# Which of the bismuth-doped crystals has the desired substitution energy

The target is a substitution energy of 2.39 eV, with a tolerance of 0.30 eV, and the candidates are 15 bismuth-doped crystals. Their substitution energy is calculated one by one with r2SCAN in the unnamed code.

Earlier calculations provide the change in volume per atom of each candidate, and the table below summarises them.

```
candidate  crystal structure                      defect  change in volume (%)
HfTi4N4                 I4/m  Bi-doped, cell of 36 atoms                   3.5
SiS2                   I-42d  Bi-doped, cell of 48 atoms                   3.0
RhSn2                 I4/mcm  Bi-doped, cell of 24 atoms                   1.1
HgTe                  P3_221  Bi-doped, cell of 24 atoms                  -0.5
PtSi                    Pnma  Bi-doped, cell of 32 atoms                   5.1
Si3GeC2               Cmc2_1  Bi-doped, cell of 24 atoms                   1.3
Si5Ge3                   R3m  Bi-doped, cell of 32 atoms                   2.1
GeSn2Te4                 P-1  Bi-doped, cell of 35 atoms                   0.8
InP              zinc blende  Bi-doped, cell of 32 atoms                   1.9
Zr2Ti3N5                R-3m  Bi-doped, cell of 40 atoms                   2.0
Cd2SiGeO6                 R3  Bi-doped, cell of 40 atoms                   5.0
HfTi3O8                   Cm  Bi-doped, cell of 36 atoms                   3.9
Ti2Sn               P6_3/mmc  Bi-doped, cell of 36 atoms                   0.5
NbC                rock salt  Bi-doped, cell of 32 atoms                   2.9
MgO2                    Pa-3  Bi-doped, cell of 48 atoms                   3.9
```

Among bismuth-doped crystals, earlier results show that those with a larger change in volume per atom mostly also have a higher substitution energy. This trend guided the choice of candidates.

1. The first calculation is made for Bi-doped GeSn2Te4 and gives 0.05 eV.
2. This is too low, so a crystal with a larger change in volume per atom is tried next: Bi-doped Zr2Ti3N5, whose change in volume per atom is 2.0 %. It gives 8.27 eV.
3. A linear estimate from the two most recent results places the target near a change in volume per atom of 1.1 %. Among the crystals left, Bi-doped RhSn2, with 1.1 %, is closest and yields 0.63 eV.
4. By a linear estimate from the last two runs, the target lies at a change in volume per atom of about 1.3 %. The calculation for the nearest remaining candidate, Bi-doped Si3GeC2 with 1.3 %, gives 2.45 eV.

This crystal therefore meets the target of 2.39 eV, and no further candidates need to be examined.